We look for the share of Si replaced by Se that brings the lattice parameter a of SiO2 (rutile) to 4.192 Å, with a tolerance of 0.007 Å. Each run uses HISS in the unnamed code. Only the settings 0, 6.25, 12.5 and 25 % are available for runs.

The search begins at 12.5 %, which gives 4.229 Å.

This lies too high. To learn which way the value moves, a second run at 25 % follows, giving 4.289 Å.

From a linear estimate, the target lies at about 4.8 %. You run the nearest setting, 6.25 %, which gives 4.190 Å.

At 6.25 % the result, 4.190 Å, lies within the tolerance. This takes three runs in total.